Adjusting strain along [100] under uniaxial stress to reach a target band gap for GaIn7Te4Se4 (Pm)

The task is to find the strain along [100] under uniaxial stress at which GaIn7Te4Se4 (Pm) has a band gap of 0.547 eV, to within 0.010 eV. I use r2SCAN+D3(BJ) in VASP 6.6.1 for the runs. The workflow only runs at a fixed set of settings, so I can choose among -2, -1, 0, +1 and +2 % and no other values.

The run at 0 % comes first and gives 0.492 eV.

The value is below the target. With a single run I cannot tell which direction raises it, so I try −2 % next and get 0.594 eV.

A linear estimate from the last two runs puts the target near −1.1 %, so I run at −1 %, the closest setting available. It gives 0.546 eV.

With that, the target is met and no further runs are needed.